We look for the biaxial strain in the (001) plane at which GeF2 (Pnma) has a density of 3.745 g/cm³. A deviation of up to 0.007 g/cm³ is accepted. The calculations use PBE+D3(BJ) in GPAW 26.7.0. We can run calculations at the following settings only: -1.5, -0.75, 0, +0.75 and +1.5 %.

At 0 %, the first run gives 3.731 g/cm³. The last value was too low. It is known that stretching a crystal usually lowers its density. We therefore try -0.75 %. With this setting the result is 3.764 g/cm³. No available setting meets the target. The results for -0.75 % and 0 % lie on either side of 3.745 g/cm³. Both miss the tolerance. The closest is 0 %, which gives 3.731 g/cm³. Straight-line interpolation puts the target at about -0.32 %.